**Finding a crystal of chosen surface energy among films that contain gallium**

Target: a surface energy of 0.575 J/m², within 0.020 J/m², among 11 films that contain gallium. Each candidate is calculated in turn using PBE in VASP 6.6.1. For each candidate, the mean nearest-neighbour distance from earlier calculations is as follows.

| candidate | crystal structure | film | mean nearest-neighbour distance (Å) |
|---|---|---|---|
| GaAgSe2(110) | I-42d | 6.4 Å | 2.44 |
| Ga3SbAsP(100) | Imm2 | 6.2 Å | 2.47 |
| Ga2In3Te3Se2(001) | C2/m | 13.5 Å | 2.76 |
| GaAlN2(11-20) | P3m1 | 9.5 Å | 1.88 |
| BaLaGaO4(100) | I4mm | 7.9 Å | 2.14 |
| Ga4CdAs4Se(11-20) | R3m | 4.1 Å | 2.44 |
| AlGa2Sb3(100) | Imm2 | 6.6 Å | 2.69 |
| AlGaBiSb(11-20) | R3m | 4.5 Å | 2.68 |
| GaIn2As3(100) | Imm2 | 8.5 Å | 2.54 |
| Al2GaAsP2(11-20) | P3m1 | 3.9 Å | 2.33 |
| Ga3In2As5(11-20) | R3m | 8.4 Å | 2.51 |

Earlier results for films that contain gallium show that those with a larger mean nearest-neighbour distance mostly have a lower surface energy, which guides the choice.

Candidate one is Ga2In3Te3Se2(001): 0.234 J/m². The last result is too low, so a crystal with a smaller mean nearest-neighbour distance comes next: GaIn2As3(100), at 2.54 Å. It gives 0.452 J/m². The result falls short, so a smaller mean nearest-neighbour distance is tried: Ga3SbAsP(100), at 2.47 Å, gives 0.566 J/m². This crystal is the one sought, and the search ends.